Finding the biaxial strain in the (0001) plane that gives NbW2MoS8 (P3m1) its wanted mean nearest-neighbour distance

The aim is to find the biaxial strain in the (0001) plane at which NbW2MoS8 (P3m1) attains a mean nearest-neighbour distance of 2.436 Å, to within 0.001 Å. Calculations with GFN1-xTB in tblite provide the answer. Only the settings -0.8, 0, +0.8 and +1.6 % enter the calculations, so the answer must come from among them.

The search starts at +0.8 %, where the result is 2.434 Å. The current result is too low, and stretching a crystal usually moves its atoms apart. The next run therefore uses +1.6 % and yields 2.440 Å. The target of 2.436 Å falls between the results for +0.8 % and +1.6 %, and no setting lies between these two. Neither result is within the tolerance. The best available choice is +0.8 %, with 2.434 Å, while a straight line between the two results reaches the target at about +1.07 %.